Finding the strain along [010] under uniaxial stress that gives CoWP (Pnma) a target mean nearest-neighbour distance

At what strain along [010] under uniaxial stress does CoWP (Pnma) reach a mean nearest-neighbour distance of 2.233 Å, within 0.001 Å? I worked it out with PBEsol calculations in VASP. My runs are limited to -1, -0.5, 0, +0.5 and +1 %, with nothing in between.

At 0 % the first calculation gives 2.236 Å. That is too high, and one run doesn't tell me which way to go, so I made a second run at +0.5 %. It gives 2.233 Å. That is within the tolerance, so I stopped there.